Among 10 crystals that contain cadmium, a crystal with a transverse speed of sound of 1.678 km/s ± 0.060 km/s is sought. Candidates are calculated one by one with MACE-MPA-0 in MACE.

The following table gives the mean atomic mass, known beforehand, for every candidate.

| candidate | mean atomic mass (u) |
|---|---|
| MgZn2Cd2O5 (C2/m) | 45.99 |
| Cd6TeSe2S3 (P3m1) | 88.02 |
| YNbCd2O6 (Cc) | 50.26 |
| CdAl2O4 (R3m) | 32.91 |
| Cd4SeS3 (Pm-3m) | 78.10 |
| ZnAl2In2CdO8 (Imm2) | 42.10 |
| ScInCdSe4 (P222) | 84.01 |
| ZrCdO3 (R3c) | 50.33 |
| CdCo6Ge6 (P6/mmm) | 69.37 |
| Lu2CdS4 (spinel) | 84.37 |

In earlier results for crystals that contain cadmium, mean atomic mass and transverse speed of sound mostly move in opposite directions, with a higher mean atomic mass corresponding to a lower transverse speed of sound. Candidates are chosen accordingly. The search begins with Lu2CdS4, for which the calculated transverse speed of sound is 1.959 km/s. The result is too high. Cd6TeSe2S3, with a higher mean atomic mass of 88.02 u, follows and gives 1.639 km/s. With a deviation from 1.678 km/s inside the tolerance, this crystal is the one sought.